The mean nearest-neighbour distance of SnO2 (rutile) depends on the biaxial strain in the (001) plane. The aim is a value of 2.0474 Å, within 0.0006 Å. The runs use LDA in VASP. Calculations are available only at 0, +1, +2 and +3 %.

A first calculation at +1 % yields 2.0594 Å. A result that is too high calls for a change of setting. The change is chosen because stretching a crystal usually moves its atoms apart. 0 % is taken next. It yields 2.0475 Å. This is within the tolerance. The search ends here.